**Finding the strain along [0001] under uniaxial stress that gives CdS (wurtzite) a set volume per atom**

For CdS (wurtzite), we search for the strain along [0001] under uniaxial stress that brings the volume per atom to 24.848 Å³. A result within 0.020 Å³ counts as a match. The method is PET-OMAD-S, and the program is UPET. Only the following settings are possible for the runs: -2.4, -1.2, 0, +1.2 and +2.4 %.

The first result, at 0 %, is 24.753 Å³.

The result was too low, so the setting had to change. From physics, stretching a crystal usually gives it more volume. This points to +2.4 %, which gave 24.958 Å³.

We draw a straight line through the last two results. It meets the target at about +1.1 %. So we run at +1.2 %, the closest available setting, and get 24.855 Å³.

This is within the tolerance of the target, so the search ends.